The question was at which biaxial strain in the (0001) plane the longitudinal speed of sound of Zn2SeS (P3m1) would come to 4.77 km/s, with a tolerance of 0.01 km/s. Calculations with PBEsol in Quantum ESPRESSO were used to answer it. Runs were limited to -0.8, 0, +0.8 and +1.6 %, and the answer was sought among these settings only.

We started at 0 %, which gave 4.82 km/s.

Because the value was too high and one run could not tell the direction, the next run was placed at +0.8 %. It gave 4.77 km/s. This was within the tolerance, and the search ended there.